For CsI (CsCl type), the share of Cs replaced by Rb that gives a Poisson's ratio of 0.2612 within 0.0003 is determined with PBEsol, using Quantum ESPRESSO. Calculations can be carried out at 0, 33.3, 66.7 and 100 % and at no other settings.

The initial calculation is performed at 66.7 % and yields 0.2603. The value lies below the target. To establish the direction, a further run is made at 0 %, which gives 0.2439. The change moved away from the target. The next run is therefore made on the other side, at 100 %, giving 0.2610. This is within the tolerance, and the search ends after three runs.